Find the share of As replaced by P that brings the lattice parameter c of GaAlAs2 (Pmn2_1) to 5.679 Å within 0.010 Å. Calculations use MACE-MPA-0+D3(BJ) in MACE. Calculations can only be run at the following settings: 0, 25, 50, 75 and 100 %.

A first calculation at 50 % yields 5.569 Å.

Too low, but the direction cannot be judged from one point. A second run at 0 % gives 5.673 Å. This falls within the tolerance, which ends the search.